Picking a crystal by maximum zone-centre phonon frequency without LO shift among crystals of three elements

In this exercise, the maximum zone-centre phonon frequency without LO shift of 12 crystals of three elements is calculated one at a time with LDA in CP2K until one comes within 10 cm⁻¹ of 439 cm⁻¹.

Each candidate's mean atomic mass is given below. It does not need to be calculated:

| candidate | structure | mean atomic mass (u) |
|---|---|---|
| Sc2Ge2Se5 | P-3m1 | 70 |
| ZrMoS4 | P-6m2 | 53 |
| In3BSb4 | P-43m | 105 |
| SnPbO3 | P4mm | 75 |
| MnFeTe2 | P-4m2 | 91 |
| Ga2SbAs3 | P3m1 | 81 |
| ScAlN2 | P3m1 | 25 |
| Sc2Te2Se | R-3m | 85 |
| Ni2AsP | P-6m2 | 56 |
| MoAsBr | R3m | 84 |
| Si6GeSn | R3m | 45 |
| GaInSe2 | P-3m1 | 86 |

To pick the next candidate, we use a trend seen in earlier results for crystals of three elements: a higher mean atomic mass mostly comes with a lower maximum zone-centre phonon frequency without LO shift.

First, Ni2AsP is calculated, giving 326 cm⁻¹. That is too low, so the next candidate should have a lower mean atomic mass: Si6GeSn, with 45 u. It gives 486 cm⁻¹. The last two results, joined by a straight line, point to a mean atomic mass of about 48 u. Of those left, ZrMoS4 with 53 u is nearest. It yields 428 cm⁻¹. The search ends here with no crystal found. The results and the guiding rule indicate that reaching the target of 439 cm⁻¹ would need a mean atomic mass between 45 u and 53 u. None of the remaining candidates has a mean atomic mass in that interval. Closest was ZrMoS4, at 428 cm⁻¹.